This search determines the share of Pd replaced by Ir that brings the lattice parameter a of Pd (fcc) to 3.8319 Å (tolerance 0.0020 Å). Each run is a PBEsol calculation in VASP 6.6.1. Runs are available only at 0, 25, 50, 75 and 100 %.

We begin at 50 % and obtain 3.8469 Å. Above target. A second point at 75 % is needed to see the direction and gives 3.8415 Å. The change was in the right direction but too small. Going further, to 100 %, gives 3.8331 Å. The value falls inside the tolerance, and the search ends here.